Calculations with PBE in CP2K 2026.2 were used to locate the biaxial strain in the (010) plane at which the band gap of Al4Ga3As5P2 (Cm) came to 0.95 eV, within 0.03 eV. The calculations were carried out on structures relaxed with PBEsol. Only the settings -3, -2, -1 and 0 % were available for the calculations.

The first run, at 0 %, gave 1.45 eV.

With the first result too high at an end of the available range, all remaining candidates lay on a single side. −2 % was tried next and gave 1.16 eV.

A linear estimate from the last two runs placed the target near −3.4 %. The run at −3 %, the closest available setting, yielded 0.93 eV.

The target of 0.95 eV was thus met within the tolerance, and no further runs were made.

For reference, the complete set of runs is tabulated below in the order of execution.

```
strain (%)  band gap (eV)
0                    1.45
−2                   1.16
−3                   0.93
```